Question: what biaxial strain in the (001) plane gives HfTiSi4 (Amm2) a density of 6.187 g/cm³, within 0.020 g/cm³? The runs below use PET-OMat-S as implemented in UPET. I can run calculations only at the following settings: -3, -1.5, 0, +1.5 and +3 %.

The first run, at -3 %, gives 6.293 g/cm³.

The value so far is too high. Since stretching a crystal usually lowers its density, I moved to -1.5 %, which gives 6.192 g/cm³. The value is close enough to 6.187 g/cm³, so I end the search after two runs.